# Finding the pressure that gives GePbC2 (P3m1) the density I want

To find the pressure at which GePbC2 (P3m1) has a density of 8.28 g/cm³ (within 0.02 g/cm³), I ran a series of r2SCAN+rVV10 calculations with VASP. Runs are only possible at 0, 1, 2 and 4 GPa, so the answer has to come from one of those settings.

The first run, at 2 GPa, gives 8.45 g/cm³. The value so far is too high, and since pressure raises the density, the next setting to try is 1 GPa, which gives 8.38 g/cm³. From a straight line through the last two runs, the target should be met at around −0.4 GPa. The closest setting is 0 GPa, and it gives 8.28 g/cm³. That falls within the tolerance, so no further runs are needed.